A density of 7.60 g/cm³, within 0.60 g/cm³, is sought among 11 crystals of the Cu3Au type. For this purpose, the candidates are calculated individually with VASP at the PBEsol level.

The candidates are listed below together with their mean atomic masses, which are known in advance.

| candidate | mean atomic mass (u) |
|---|---|
| MnNi3 | 57.75 |
| Ga3P | 60.04 |
| Mg3Cl | 27.09 |
| Ba3Ca | 113.02 |
| CuAu3 | 163.61 |
| TlAu3 | 198.82 |
| Pd3B | 82.52 |
| Rh3Ir | 125.24 |
| Pt3Mo | 170.30 |
| NaLa3 | 109.93 |
| Sn3Te | 120.93 |

In earlier results for crystals of the Cu3Au type, the mean atomic mass and the density mostly increase together. This relation, limited to crystals of the Cu3Au type, served as a guide in the search. Starting with Ba3Ca, a value of 3.45 g/cm³ is obtained. As the value falls short of the target, a candidate with a higher mean atomic mass is chosen, namely CuAu3 (163.61 u), which yields 17.32 g/cm³. From a linear estimate, a mean atomic mass of about 128.16 u is expected to give the target. The calculation is therefore performed for Rh3Ir (125.24 u), the closest remaining candidate, giving 15.25 g/cm³. Since the value is too high, the search moves to a lower mean atomic mass. For Sn3Te, with 120.93 u, 7.39 g/cm³ is obtained. As this value lies within the tolerance of the target, the search among the crystals was concluded with this candidate.